## Search over strain along [001] under uniaxial stress for a chosen volume per atom of GeS (Pnma)

The task is to find the strain along [001] under uniaxial stress at which the volume per atom of GeS (Pnma) reaches 21.289 Å³, within 0.020 Å³. Each run is an r2SCAN+rVV10 calculation in the unnamed plane-wave code. The workflow accepts -1.6, -0.8, 0, +0.8 and +1.6 % as settings and no others.

A first calculation at 0 % gives 21.077 Å³.

It is known that stretching a crystal usually gives it more volume. As the value so far is too low, +1.6 % is the appropriate next setting. It yields 21.282 Å³.

The result matches the target 21.289 Å³ within the tolerance, so no further runs are needed.